Target density of GaAlN2 (P4/mmm): determination of the biaxial strain in the (001) plane

Calculations with SevenNet-0 in SevenNet determine the biaxial strain in the (001) plane at which the density of GaAlN2 (P4/mmm) comes to 5.79 g/cm³, within 0.01 g/cm³. Calculations are available only at -1.6, -0.8, 0, +0.8 and +1.6 %.

The search begins at 0 %, giving 5.75 g/cm³. So far the value is too low, and stretching a crystal usually lowers its density. This points to -0.8 %, which gives 5.77 g/cm³. By a straight line through the last two results, the target lies at about -1.60 %. Run at the nearest setting, -1.6 %: 5.79 g/cm³. The result is within the tolerance, so the search stops here, after three runs.